**Finding the thickness of a film with (010) faces that gives Mg2ZnCdO4 (Amm2) a chosen surface energy**

The task here is to find the thickness of a film with (010) faces that brings the surface energy of Mg2ZnCdO4 (Amm2) to 0.88 J/m², with a tolerance of 0.01 J/m². The answer comes from calculations with PBE using the unnamed plane-wave code. Calculations are available only at the following settings: 4, 8, 12 and 16 Å.

A first run at 8 Å yields 2.63 J/m². The result is too high, but one run says nothing about the direction. A second run at 12 Å gives 0.90 J/m².

We are closer now, though not yet there, so we go on in the same direction to 16 Å. This gives 0.88 J/m². With this, the target of 0.88 J/m² is met within the tolerance, and the search is complete.